The task is to find the thickness of a film with (100) faces at which RuP2 (Pnnm) has a mean nearest-neighbour distance of 2.2152 Å, within 0.0010 Å. The calculations use CHGNet 0.3.0 in the chgnet package. The available settings are limited to 5.1, 7.7, 10.2 and 12.8 Å.

A first calculation at 5.1 Å yields 2.2110 Å.

The first run used a setting at one end of the range. Its value was too low. Only settings on one side remain. The next run uses 10.2 Å. It gives 2.2206 Å.

The results at 5.1 Å and 10.2 Å lie on either side of the target. The run at 7.7 Å lies between them and gives 2.2145 Å.

This is within the tolerance. The search ends.